Which pressure gives ZnSn2O3 (Cmm2) a lattice parameter a of 5.43 Å, within 0.01 Å? Runs with PBE+D3(BJ) in GPAW 26.7.0 are used to find it. Runs are available only at 0, 3, 6 and 9 GPa.

The first run, at 9 GPa, gives 5.26 Å.

So far the result is too low. Because pressure usually shortens the lattice parameters, the search moved to 3 GPa. That run gave 5.36 Å.

A straight line through the last two results meets the target near -1.2 GPa. The run at 0 GPa gives 5.43 Å.

No further runs are needed. The tolerance is met.